# The density of crystals that contain carbon: selection of a crystal with the wanted value

Which of 10 crystals that contain carbon has a density of 12.089 g/cm³, within 0.300 g/cm³? Candidates are calculated one after another with MACE-MPA-0 in MACE. The following table gives the mean atomic mass of each candidate, known in advance.

\begin{tabular}{lrr}
\hline
candidate & structure & mean atomic mass (u) \\
\hline
Si6GeC7 & R3m & 23 \\
Si2Ge3Sn2C & Pmm2 & 65 \\
Hf2TaNbC4 & P4/mmm & 85 \\
Ti6AlSiC4 & P-6m2 & 33 \\
CaHfB4C4 & P4/m & 31 \\
Ta2Nb4C3N3 & Pc & 68 \\
Zr3TaC4 & Pm-3m & 63 \\
NbCrC & P4/nmm & 52 \\
VSi4SnC4 & Imm2 & 33 \\
Ta5Al2C3 & R-3m & 99 \\
\hline
\end{tabular}

Among crystals that contain carbon, a higher mean atomic mass has mostly been found together with a higher density in earlier calculations, and the search is guided accordingly. The search starts with Si2Ge3Sn2C, for which 5.032 g/cm³ is obtained. Since the value is too low, Ta5Al2C3 is calculated next for its higher mean atomic mass of 99 u. The result is 12.111 g/cm³. Ta5Al2C3 meets the target of 12.089 g/cm³ with 12.111 g/cm³, after two runs.